Among 11 crystals that contain lanthanum, the search looks for one with a shear modulus of 14.88 GPa (within 1.00 GPa). Each candidate is calculated separately with LDA in Quantum ESPRESSO. The following table collects the volume per atom of the candidates, as found in earlier calculations.

```
candidate,structure,volume per atom (Å³)
LaTl,CsCl type,29.093
La4SbAs3,Pm-3m,29.186
LaH2,fluorite,14.319
La4PTe3,Pm-3m,30.559
LaSnPb2,P4/mmm,27.416
LaS,rock salt,23.997
LaIn,CsCl type,28.611
SrLa3,Cu3Au type,35.323
LaSn2Pb,P4/mmm,26.615
LaSc3As4,Pm-3m,21.699
SrLaCu4Si4,Cmmm,16.232
```

Among crystals that contain lanthanum, earlier results suggest that the shear modulus mostly falls as the volume per atom rises. The search uses this to choose the next candidate.

The search starts with LaSn2Pb, whose shear modulus turns out to be 31.25 GPa. The last result is too high, so a crystal with a larger volume per atom is next: SrLa3, whose volume per atom is 35.323 Å³. It gives 15.56 GPa. This crystal meets the target of 14.88 GPa, which ends the search.